This search concerns TiAl2Co2 (I4mm): which strain along [100] under uniaxial stress brings its density to 5.888 g/cm³, within 0.004 g/cm³? Each run is a calculation with PET-OMAD-S in UPET. Runs may be made at -2, -1, 0, +1 and +2 %. No other settings are possible.

The initial run at 0 % gives a value of 5.865 g/cm³.

The value obtained is too low. Physically, stretching a crystal usually lowers its density. The search accordingly proceeds to -2 %, with a result of 5.911 g/cm³.

A linear estimate through the two latest runs gives about -1.0 %. The run at the nearest setting, -1 %, yields 5.886 g/cm³.

This is within the tolerance, and the search ends here.